### Dependence of the strain normal to the plane of Ca3PCl3 (Pm-3m) on biaxial strain in the (001) plane

The biaxial strain in the (001) plane at which the strain normal to the plane of Ca3PCl3 (Pm-3m) reaches −0.384 %, within 0.080 %, is sought by calculations with PBEsol in VASP. Calculations can be carried out at -3, -1.5, +1.5 and +3 % and at no other settings.

A value of 0.396 % results from the initial run at −1.5 %.

The value obtained so far is too high. Since a crystal that is stretched in a plane usually gets thinner across it, +1.5 % was run next, and −0.386 % was obtained.

The result is close enough to −0.384 %, so the search is ended. In total, two runs were made.

Interpolation between the runs places exactly −0.384 % at about +1.49 %.